This search looks among 11 crystals of space group Pm that contain sulfur for one with a band gap of 3.68 eV, within 0.08 eV. Candidates are calculated one by one with PBE0@PBE in GPAW. The structures used here were relaxed with PBEsol before these calculations were made.

The following table lists the candidates with their mean atomic mass, known beforehand.

| candidate | mean atomic mass (u) |
|---|---|
| MgZn3S4 | 44 |
| Zn3CdS4 | 55 |
| MgZn3Te2SeS | 73 |
| Zn4Se3S | 66 |
| CdPbTeSO6 | 58 |
| Zn4Te2SeS | 78 |
| CdPbS2O6 | 48 |
| Cd4Se3S | 90 |
| MgZn2CdS4 | 49 |
| Sr2SeSO6 | 38 |
| Mg2Zn2Te2SeS | 68 |

Earlier results for crystals of space group Pm that contain sulfur show a trend. Those with a higher mean atomic mass mostly have a smaller band gap. We use this to guide the choice.

The search begins with MgZn2CdS4. Its band gap is 3.87 eV. This is too high, so the next candidate has a higher mean atomic mass: Zn3CdS4, with 55 u. It gives 3.70 eV. The value fits the target within the tolerance. The search ends after two runs.